Of 11 point defects in crystals that contain oxygen, the one whose change in volume per atom equals 11.0 % to within 0.4 % is to be identified. Calculations are done singly, with PBEsol using Quantum ESPRESSO 7.5. Earlier calculations provide the distance to the site's neighbours for every candidate, as given in the following table.

| candidate | crystal structure | defect | mean distance to neighbours (Å) |
|---|---|---|---|
| LiTiO2 | R-3m | 25% Bi | 2.2824 |
| ZrO2 | P2_1/c | Y-doped, cell of 24 atoms | 2.2651 |
| La2O3 | P-3m1 | 11.1% Si | 2.9775 |
| Ag5Pb2O6 | P-31m | Sb-doped, cell of 26 atoms | 2.0248 |
| KBe2BO3F2 | R32 | N-doped, cell of 36 atoms | 1.4360 |
| CdO | zinc blende | 25% Y | 2.1484 |
| InAuO2 | R-3m | 25% N | 2.1260 |
| MgZn2O3 | P-3m1 | Al-doped, +3% biaxial strain in the (0001) plane, cell of 24 atoms | 1.9897 |
| ZrHfSi2O8 | I-4m2 | Ga-doped, cell of 36 atoms | 1.7972 |
| WSnO5 | C2 | In-doped, cell of 28 atoms | 2.1463 |
| Ca3PbO | Pm-3m | Cl-doped, cell of 35 atoms | 2.6502 |

In earlier work on point defects in crystals that contain oxygen, crystals with a larger distance to the site's neighbours have mostly shown a larger change in volume per atom. The next candidate is chosen with this in mind.

Starting with In-doped WSnO5, the result was 1.3 %. The result falls short of the target. The next candidate is therefore La2O3 with 11.1% Si, whose distance to the site's neighbours is larger at 2.9775 Å. Its result was 10.9 %. The target is reached with La2O3 with 11.1% Si, at 10.9 %, after two runs.